# Screening crystals of space group R-3m that contain tellurium for mean nearest-neighbour distance

This section identifies which of 13 crystals of space group R-3m that contain tellurium has a mean nearest-neighbour distance of 3.1098 Å, within 0.0200 Å. The mean nearest-neighbour distance is calculated for one candidate at a time with PBE+D3(BJ) in VASP 6.6.1. Already known for all candidates is the mean atomic mass, shown in the table below.

```
candidate    mean atomic mass (u)
Al2TeSe2                    67.90
Bi8Te9                     165.90
Al2Bi2Te3                  122.10
Sb16Te3                    122.68
Sb10Te3                    123.11
GaGeTe                      89.98
NiTe                        93.15
Sc2GeTe2Se2                 82.24
As2Te2Se                    96.80
Pt2Te3                     154.59
Ce2TeI2                    132.33
MnBi2Te2Se2                126.58
MnBi2Te4                   140.47
```

Earlier calculations on crystals of space group R-3m that contain tellurium indicate that mean atomic mass and mean nearest-neighbour distance mostly rise together: a higher mean atomic mass usually accompanies a larger mean nearest-neighbour distance. The candidates are chosen accordingly.

The initial calculation, for Sb10Te3, yields 2.9740 Å.

As the result falls short of the target, the next candidate has a higher mean atomic mass. This is MnBi2Te4, at 140.47 u, which gives 2.9739 Å.

For MnBi2Te4, the value departs from the target rather than approaching it. The mean atomic mass thus accounts for only part of the variation, and further candidates are needed. As the result falls short of the target, the next candidate has a higher mean atomic mass. This is Pt2Te3, at 154.59 u, which gives 2.6627 Å.

Against the expected trend, Pt2Te3 gives a result further from the target. The mean atomic mass is evidently not the only factor, and the search goes on. Since the result is too low, Bi8Te9 is chosen next for its higher mean atomic mass (165.90 u). Its calculation yields 3.1016 Å.

This crystal is therefore the one sought, and the search ends.